**Lattice parameter a of ScAlO3 (I4/mcm) as a function of pressure**

For ScAlO3 (I4/mcm), the pressure is sought at which the lattice parameter a equals 5.13 Å, with a tolerance of 0.01 Å. The values are obtained from calculations with rigid-ion Morse in LAMMPS. The set of permitted settings comprises 0, 4, 8 and 16 GPa and nothing beyond these.

The starting point is 0 GPa, which gives 5.33 Å. It is known that pressure usually shortens the lattice parameters. As the value at this stage is too high, the search proceeds to 8 GPa, which gives 5.22 Å.

Drawing a straight line through the two most recent runs gives an estimate of about 14.5 GPa. Of the available settings, 16 GPa lies nearest, and the run there gives 5.13 Å. This value lies within the tolerance, and the search concludes.

All of the runs are collected below, in the sequence in which they were made.

| pressure (GPa) | a (Å) |
|---|---|
| 0 | 5.33 |
| 8 | 5.22 |
| 16 | 5.13 |